We search among 15 crystals that contain phosphorus for one with a density of 4.9 g/cm³. A difference of 0.1 g/cm³ is allowed. Each candidate is calculated in turn with PET-MAD-S 1.6 in UPET.

For each candidate we already know the mean atomic mass:

| candidate | mean atomic mass (u) |
|---|---|
| Al2GaSbP2 (P3m1) | 51 |
| In3As2P (Cmc2_1) | 88 |
| AlGaIn2As3P (P3m1) | 73 |
| Al2BAs2P (I-4m2) | 41 |
| MgNi2P (Pnma) | 43 |
| Ta3NbAs2P2 (Cm) | 106 |
| RbMgInP2 (P-4m2) | 57 |
| Zr2Ge2PBr (P4mm) | 73 |
| AlIn3SbP3 (Amm2) | 73 |
| Al2In8Sb3AsP6 (Pm) | 80 |
| Zr2AlP (Pmn2_1) | 60 |
| Be2Pb2As3P (R3m) | 86 |
| Cu4BiAsP2S4 (Pm) | 61 |
| Ca4BiPO (I4mm) | 59 |
| In2SbP (Cm) | 96 |

Earlier results for crystals that contain phosphorus show a pattern. Those with a higher mean atomic mass mostly have a higher density. We use this to choose the next candidate.

First we calculate In2SbP. Its density is 5.3 g/cm³. The result is too high. A crystal with a lower mean atomic mass should help. We choose In3As2P, at 88 u, and get 5.3 g/cm³. This is too high. So we pick a crystal with a lower mean atomic mass: Be2Pb2As3P, with 86 u. It gives 6.2 g/cm³. This goes against our guide. The result for Be2Pb2As3P is further from the target. Clearly the mean atomic mass does not decide everything. The search goes on. With the result too high, the search moves to AlGaIn2As3P, whose mean atomic mass of 73 u is lower, and obtains 4.8 g/cm³. It is within the tolerance, so the search ends with this crystal.